The task is to find, among 11 crystals that contain fluorine, one with a band gap of 8.473 eV, within 0.200 eV. Candidates are calculated one after another with HSE06@PBE in GPAW. The structures were not relaxed with the method used for these calculations. They come from an earlier relaxation with PBE. Each candidate is listed with its mean atomic mass, which is known beforehand.

| candidate | structure | mean atomic mass (u) |
|---|---|---|
| BaCaCl2F2 | R-3m | 47.72 |
| MgF2 | Imma | 20.77 |
| LiF | wurtzite | 12.97 |
| RbF | P6_3/mmc | 52.23 |
| Cs2RbYF6 | Fm-3m | 55.42 |
| Cs4RbF5 | C2/m | 71.21 |
| Li2TaOF5 | P3_1 | 33.98 |
| Cs2GaTlI3F3 | R3m | 97.76 |
| CaHgI2F2 | R-3m | 88.74 |
| RbZnF3 | cubic perovskite | 41.57 |
| Cs2BrF | R-3m | 91.18 |

Among crystals that contain fluorine, a higher mean atomic mass has mostly gone with a smaller band gap in earlier results. This guides which candidate to try next.

1. LiF is the first candidate. Its result is 9.677 eV.
2. The result lies above the target, so we pick Li2TaOF5, whose mean atomic mass of 33.98 u is higher. Its result is 6.798 eV.
3. We next take MgF2, whose mean atomic mass of 20.77 u is closest to the linear estimate of 21.76 u from the last two results. It gives 8.571 eV.

This crystal meets the target within the tolerance, and no further candidates need to be checked.